Out of 12 sheets that contain tin, we want the one with a work function of 5.252 eV, give or take 0.030 eV. Each candidate gets its own PBE run in Quantum ESPRESSO. Each candidate has a known mean nearest-neighbour distance from earlier calculations. They are listed below.

| candidate | mean nearest-neighbour distance (Å) |
|---|---|
| SnTe2 | 2.9751 |
| ZrHf2Sn3Se12 | 2.7067 |
| Zr2HfSn3Se12 | 2.7086 |
| TiSnS4 | 2.4854 |
| Nb2PtSnS8 | 2.4663 |
| ReSnS4 | 2.4334 |
| TiSnSe4 | 2.6131 |
| VRhSn2Te6 | 2.7431 |
| HfSnSe4 | 2.7066 |
| SnTeSe | 2.8201 |
| HfSnTe4 | 2.9122 |
| ZrSnSe4 | 2.7151 |

We look at earlier results for sheets that contain tin. Those with a larger mean nearest-neighbour distance mostly show a smaller work function. So we choose with that in mind.

The first run is TiSnS4, and it gives 6.303 eV. Above target. Next is HfSnTe4, whose mean nearest-neighbour distance is larger, at 2.9122 Å. We get 5.233 eV. That is within the tolerance of the target. So we have found it, after two runs.